# Target mean nearest-neighbour distance for Si2Ge3Sn3 (P3m1): search over biaxial strain in the (11-20) plane

For Si2Ge3Sn3 (P3m1), the biaxial strain in the (11-20) plane giving a mean nearest-neighbour distance of 2.5535 Å within 0.0007 Å is located by calculations with SevenNet-0 in SevenNet 0.13.0. Runs can be performed at -1, -0.5, 0, +0.5 and +1 %, and at no other setting.

The search starts at 0 %, with a result of 2.5619 Å. It is known that stretching a crystal usually moves its atoms apart. As the value was too high, the search moved to −1 %, and the result was 2.5531 Å. The deviation from the target is within the tolerance. The search therefore ends. Between the runs, the interpolated setting for exactly 2.5535 Å is about −0.955 %.